I want to find, among 9 films that contain silver, one with an ionisation energy of 5.002 eV within 0.060 eV. Each candidate is calculated separately with PBE in SIESTA. For each candidate I already know the band gap from earlier calculations:

\begin{tabular}{lrrr}
\hline
candidate & crystal structure & film & band gap (eV) \\
\hline
TlAgTe(010) & Pnma & 4.9 Å & 0.60 \\
AgGaS2(110) & I-42d & 6.1 Å & 1.99 \\
Na3Ag2F5(010) & Immm & 4.9 Å & 1.76 \\
InAgCl2(001) & – & 9 Å, Ag at the surface & 2.22 \\
Ag2Te(010) & P2\_1/c & 6.8 Å & 0.88 \\
LiAgSi4N6(110) & – & 9 Å, Ag at the surface & 2.05 \\
AlAgSe2(110) & I-42d & 4.3 Å & 2.74 \\
Na3Ag2Cl5(11-20) & R-3m & 6.1 Å & 2.60 \\
LiAg3Cl4(100) & C2/m & 12.8 Å & 1.94 \\
\hline
\end{tabular}

Earlier results for films that contain silver show that those with a larger band gap mostly have a higher ionisation energy. I use this to choose the next candidate.

I begin with AlAgSe2(110) and get an ionisation energy of 6.014 eV. To bring the value down I need a smaller band gap, so I calculate LiAg3Cl4(100) (1.94 eV) and find 6.127 eV. Contrary to the rule of thumb, LiAg3Cl4(100) brings me further from the target. I note that the band gap is not all that counts and carry on. To bring the value down I need a smaller band gap, so I calculate TlAgTe(010) (0.60 eV) and find 3.631 eV. Since that falls short, I pick Na3Ag2F5(010), with the larger band gap of 1.76 eV. Its result is 4.980 eV. This crystal is the answer, and I need no further candidates.